The question addressed here is the biaxial strain in the (11-20) plane needed for the mean nearest-neighbour distance of IrTe2 (CdI2 type) to reach 2.6554 Å within 0.0006 Å. It is answered by r2SCAN+D3(BJ) calculations run in VASP. Calculations are available only at -1.5, -0.75, 0, +0.75 and +1.5 %.

Beginning at 0 %, the calculation returns 2.6537 Å.

So far the value is too low. It is known that stretching a crystal usually moves its atoms apart. The next run accordingly used +0.75 % and obtained 2.6555 Å.

This meets the target 2.6554 Å within the tolerance, and no further run is needed.

By interpolation between the runs, the setting for exactly 2.6554 Å is about +0.708 %.